## Exercise: screening crystals that contain antimony for a target minimum direct gap

The task is to find, among 12 crystals that contain antimony, a crystal with a minimum direct gap of 1.179 eV, within 0.060 eV. The minimum direct gap is computed for one candidate after another, using PBE in Quantum ESPRESSO 7.5.

The following table lists the mean atomic mass of each candidate, which is known beforehand.

| candidate | structure | mean atomic mass (u) |
|---|---|---|
| Hg4B3SbO10 | Cm | 62.03 |
| Al2InSbAs2 | Imm2 | 73.40 |
| LaSc2SbO6 | R32 | 44.66 |
| NaSbSeS | R3m | 63.95 |
| SiSb2O7 | P6_3/m | 38.36 |
| Al4SbP3 | Amm2 | 40.33 |
| AlB6Sb7 | R3 | 67.44 |
| Al3Ga2Sb5 | R3m | 82.92 |
| Ga3BSb4N8 | Pm | 51.19 |
| Li2NbSbO6 | Amm2 | 32.45 |
| InSbTeS2 | Imm2 | 85.66 |
| Al4SbAsP2 | Cm | 45.82 |

Earlier results give us a guide for crystals that contain antimony. In them, the mean atomic mass and the minimum direct gap mostly move in opposite directions. So a higher mean atomic mass points to a smaller minimum direct gap.

A first calculation for Hg4B3SbO10 yields a minimum direct gap of 1.538 eV. The last result lies above the target. We pick Al2InSbAs2, since its mean atomic mass of 73.40 u is higher. Its result is 0.296 eV. A linear estimate from the last two results suggests a mean atomic mass of about 65.32 u. Among those left, NaSbSeS is nearest, at 63.95 u. Its result is 1.141 eV. This is within the tolerance. So this crystal is the one we were looking for.